## Searching among crystals that contain germanium for a wanted volume per atom

Out of 12 crystals that contain germanium, we look for a crystal whose volume per atom comes to 18.96 Å³, allowing 0.50 Å³. Its volume per atom is computed candidate by candidate with rev-vdW-DF2 in Quantum ESPRESSO 7.5. Each candidate's mean atomic mass, known beforehand, appears in the table that follows.

| candidate | mean atomic mass (u) |
|---|---|
| SiGePbC (P3m1) | 80 |
| CaZnGeAs2 (P-6m2) | 66 |
| Si2GeC (P3m1) | 35 |
| BaGeCl4 (P4/nmm) | 59 |
| GeSn2C (P-6m2) | 81 |
| GeH4 (P2_12_12_1) | 15 |
| GeSnTe2 (P4/nmm) | 112 |
| GePbO2 (P4mm) | 78 |
| TaSi5Ge3C3 (P3m1) | 48 |
| MgGe2 (rutile) | 57 |
| GePbSeS (Pmn2_1) | 98 |
| Ge4TeSe3 (Pm) | 82 |

In earlier results for crystals that contain germanium, a higher mean atomic mass has mostly been accompanied by a larger volume per atom. We use this trend to decide which of the candidates to examine. Our first calculation is for Si2GeC, and it returns a volume per atom of 14.78 Å³. Since the value lies below the target, we turn to a crystal with a higher mean atomic mass, namely MgGe2 with 57 u, and obtain 25.25 Å³. Drawing a straight line through the two latest results, we expect the target near a mean atomic mass of 44 u. The closest remaining candidate is TaSi5Ge3C3 (48 u), which yields 14.97 Å³. The results gathered so far, read alongside the rule that steered the search, point to a mean atomic mass somewhere between 48 u and 57 u for the crystal we are looking for. None of the remaining candidates lies in that range, so the search stops here. Of all the crystals computed, TaSi5Ge3C3 came nearest, at 14.97 Å³.